Shear strain between [0001] and [11-20] required for a target minimum direct gap of SiO2 (P3_221)

At which shear strain between [0001] and [11-20] does the minimum direct gap of SiO2 (P3_221) reach 10.168 eV, within 0.006 eV? Calculations with GLLB-SC in GPAW 26.7.0 answer this. Before these calculations, each structure was relaxed with HSE06. Runs can be performed at 0, +1.5, +3 and +4.5 % and at no other setting.

At 0 %, the first result is 10.193 eV. Since the first run, at an extreme setting, came out too high, only the settings on one side remain. Setting +1.5 % follows and gives 10.164 eV. The target 10.168 eV is met within the tolerance, which ends the search after two runs.